At which biaxial strain in the (001) plane does ScRu (CsCl type) reach a strain normal to the plane of −0.37 %, to within 0.08 %? This is settled by PBE calculations run in CP2K 2026.2. Available settings for the runs: -1, -0.5, +0.5 and +1 %, and no others.

Starting point −1 % yields 0.83 %.

Current result is too high, and a crystal that is stretched in a plane usually gets thinner across it. That points to −0.5 %, which comes out at 0.41 %.

From the last two runs, a linear estimate gives roughly +0.43 %. The closest setting that can be run is +0.5 %, and it yields −0.39 %.

That is within tolerance, so the search stops here.

Runs so far, in chronological order:

```
strain (%)  normal strain (%)
−1                       0.83
−0.5                     0.41
0.5                     −0.39
```